For Y2ScInN4 (C2/m), the strain along [001] under uniaxial stress is varied until the band gap comes to 0.905 eV within 0.004 eV. Method: PBEsol, program: the unnamed code. Calculations can be carried out at -2.4, -1.2, 0, +1.2 and +2.4 % and at no other settings.

Starting at 0 %, a value of 0.876 eV is found. Too low, but one run does not show which way to go. At -1.2 %, 0.905 eV is obtained. The result lies within the tolerance of the target, so the search was ended after two runs.